At which biaxial strain in the (001) plane does the density of GaP (zinc blende) reach 3.88 g/cm³, within 0.01 g/cm³? I answer this with RPBE+D3 calculations in GPAW 26.7.0. Keep in mind that the calculations cover just -1.2, 0, +1.2 and +2.4 %. Values in between were not computed.

The first calculation is at 0 %. It gives 3.97 g/cm³. The current result is too high. I use the fact that stretching a crystal usually lowers its density to choose the side, and run +1.2 %. The result is 3.92 g/cm³.

According to a linear estimate from the last two runs, about +2.2 % should hit the target. The nearest available choice is +2.4 %. It yields 3.88 g/cm³. That is within the tolerance, which ends the search.